The target was a volume per atom of 10.96 Å³ for Nb8C3N5 (Amm2), within 0.01 Å³, reached by varying the strain along [010] under uniaxial stress. The calculations used PBEsol in VASP. Runs were possible only at 0, +0.75, +1.5 and +2.25 %.

The first run, at 0 %, gave 10.85 Å³. The value so far was too low. Since stretching a crystal usually gives it more volume, the next run used +1.5 %, which gave 10.96 Å³. This was close enough to 10.96 Å³ to end the search. In total it took two runs.